## Finding the pressure that gives Si5Ge3 (Cmm2) the wanted lattice parameter c

We looked for the pressure at which the lattice parameter c of Si5Ge3 (Cmm2) comes to 5.5734 Å, give or take 0.0060 Å. All runs were done with GFN1-xTB in tblite. Keep in mind that results exist only at 0, 2, 4 and 6 GPa.

We start at 6 GPa, which gives 5.5393 Å. The value so far is too low. Since pressure usually shortens the lattice parameters, the next setting to try is 2 GPa, which gives 5.6137 Å. Drawing a straight line through the last two results puts the target near 4.2 GPa. The nearest setting we can use is 4 GPa, with a result of 5.5745 Å. It is within the tolerance, so the search is done after three runs.